## Steering the volume per atom of SiGe (P2_1/m) with the biaxial strain in the (001) plane

The goal is to find the biaxial strain in the (001) plane at which the volume per atom of SiGe (P2_1/m) comes to 21.01 Å³, give or take 0.07 Å³. The tool for this is r2SCAN, run in the unnamed code. Runs were possible at a fixed set of values, namely -2, -1, 0, +1 and +2 %.

At −2 %, the first calculation yields 20.72 Å³. A known effect guides the next step: stretching a crystal usually gives it more volume. The value so far is too low. So the search moves to 0 %. That run gives 21.36 Å³.

A straight line through the last two runs reaches the target at about −1.1 %. The nearest available setting is −1 %, which gives 21.03 Å³. This result is close enough to the target of 21.01 Å³. The search is over after three runs.